The aim is to identify one of 15 films that contain nitrogen with a minimum direct gap of 1.78 eV, accurate to 0.20 eV, and PBE calculations in Quantum ESPRESSO are carried out candidate by candidate.

As a starting point, the mean nearest-neighbour distance of every candidate is available from earlier calculations, and these values are given in the following table.

```
candidate,crystal structure,film,mean nearest-neighbour distance (Å)
BaCSNCl(010),P2_1/m,4.6 Å,1.957
ScAlN2(11-20),P3m1,5.0 Å,1.901
ScAl3N4(010),Cm,6.5 Å,1.863
AlGaIn2N4(010),Cm,6.7 Å,1.939
Sc2InN3(001),Immm,14.5 Å,2.189
BN(11-20),wurtzite,8.9 Å,1.512
Sn3N4(0001),P6_3/m,3.5 Å,2.037
Al2InN3(110),Cmc2_1,4.9 Å,1.888
SiGeN2O(100),P2_1,19.3 Å,1.699
HfGeN2O(010),Cc,6.2 Å,1.830
CaCN2(11-20),R-3m,5.6 Å,1.515
Sc2AlN3(001),–,"14 Å, Al at the surface",2.128
GaN(110),zinc blende,9.6 Å,1.925
GaAlN2(100),Pmn2_1,6.3 Å,1.850
Al4N3F3(100),C2,4.1 Å,1.874
```

Among films that contain nitrogen, earlier results indicate that a larger mean nearest-neighbour distance mostly goes together with a smaller minimum direct gap, which served as a guide in selecting the next candidate.

1. The first candidate is GaAlN2(100), whose minimum direct gap comes out as 2.21 eV.
2. Because the last value is too high, GaN(110) is chosen next for its larger mean nearest-neighbour distance of 1.925 Å, yielding 1.54 eV.
3. Joining the last two results by a straight line suggests a mean nearest-neighbour distance near 1.898 Å. The nearest remaining candidate is ScAlN2(11-20), with 1.901 Å, for which the result is 1.76 eV.

This crystal is therefore the one that was sought, and the search ended there.